Finding the pressure that gives H4CN2O (Pnma) a target lattice parameter c

At which pressure does the lattice parameter c of H4CN2O (Pnma) reach 4.7199 Å, within 0.0040 Å? Calculations with CHGNet 0.3.0+D3(BJ) in the chgnet package answer this. Calculations are available only at the following settings: 0, 2, 4 and 6 GPa.

Starting at 0 GPa, the run gives 4.7879 Å.

The value so far is too high. Since pressure usually shortens the lattice parameters, the next run moves to 4 GPa, which gives 4.7204 Å. Here the result meets the tolerance, and the search ends.